Problem: for Bi4Te3Se3 (single layer), which biaxial strain in its plane brings the minimum direct gap to 1.652 eV within 0.008 eV? Each trial is an HSE06@PBE calculation in GPAW. The geometries come from an earlier relaxation with another method, PBE. The search is restricted to 0, +0.75, +1.5 and +2.25 %, since no other settings can be run.

At 0 %, the first run gives 1.751 eV. An end setting was used first and its value is too high. Only one side is left to search, and +1.5 % comes next, with 1.648 eV. This is within the tolerance, and the search stops here, after two runs.